I tried to identify which of 12 crystals of space group Pmm2 has a transverse speed of sound matching 1.945 km/s within 0.090 km/s. For this I ran LDA calculations in CP2K 2026.2, one candidate at a time. From earlier calculations, I already knew the mean nearest-neighbour distance of each candidate. These values are listed here:

```
candidate   mean nearest-neighbour distance (Å)
Zn4TeSe3                                   2.44
Hg4TeSe3                                   2.66
B4SbAsP2                                   2.01
Cd4TeSe3                                   2.64
SiGe                                       2.36
ZnCdSeS                                    2.40
In4Sb3P                                    2.67
SiGe2Sn                                    2.46
AlGaIn2Sb4                                 2.68
GeSnTeSe                                   2.80
ZnCdTeSe                                   2.54
Cd4Te3Se                                   2.71
```

For crystals of space group Pmm2, earlier results suggest that the transverse speed of sound is mostly lower when the mean nearest-neighbour distance is larger. I used this rule to pick candidates. I started with Hg4TeSe3, which gave 1.325 km/s. To bring the result up, I went to ZnCdTeSe, which has a smaller mean nearest-neighbour distance (2.54 Å). Its result was 1.883 km/s. This crystal matches the target of 1.945 km/s within the tolerance, which ended my search.